For CaWO3 (cubic perovskite), we need the pressure at which its volume per atom comes to 12.12 Å³ within 0.02 Å³. We find it with r2SCAN runs in VASP. Only the settings 0, 2, 4 and 6 GPa are available for runs.

The first run, at 2 GPa, gives 12.21 Å³. Next comes 6 GPa, chosen because pressure lowers the volume per atom and the value so far is too high. This run gives 12.00 Å³.

The linear estimate from the last two runs is about 3.7 GPa. At 4 GPa, the nearest setting available, the result is 12.11 Å³. The target of 12.12 Å³ is thus met within the tolerance after three runs.